# A search of crystals of space group P3m1 that contain selenium by formation energy

Among 14 crystals of space group P3m1 that contain selenium, one with a formation energy of -0.286 eV/atom is wanted. Results within 0.030 eV/atom count as a match. The formation energy comes from rVV10 calculations in VASP, done for one candidate after another.

The table below shows the known mean atomic mass of each candidate.

| candidate | mean atomic mass (u) |
|---|---|
| ScGaGe2Se5 | 72.75 |
| Bi2TeSe | 156.13 |
| Bi8TeSe3 | 169.70 |
| TaWSe3S | 105.63 |
| W2Te3Se | 138.24 |
| ZrWSe3S | 90.67 |
| TiSnSe2S2 | 64.77 |
| WMoSe3S | 91.46 |
| Zr3WSe6S2 | 82.95 |
| GaGe2SbTeSe4 | 86.69 |
| GaGe2SbSe5 | 81.29 |
| Ti2CrSe2S4 | 48.21 |
| Zr4Te7Se | 111.42 |
| GaGe2SbTe2Se3 | 92.10 |

Earlier results for crystals of space group P3m1 that contain selenium show a trend. Those with a higher mean atomic mass mostly have a higher formation energy. We use this to guide the choice.

1. The search begins with GaGe2SbTe2Se3. Its formation energy is -0.204 eV/atom.
2. Since the value is too high, the search moves to a lower mean atomic mass. The next candidate is GaGe2SbSe5, with 81.29 u. It gives -0.287 eV/atom.

The target of -0.286 eV/atom is met within the tolerance. The search over crystals took two runs.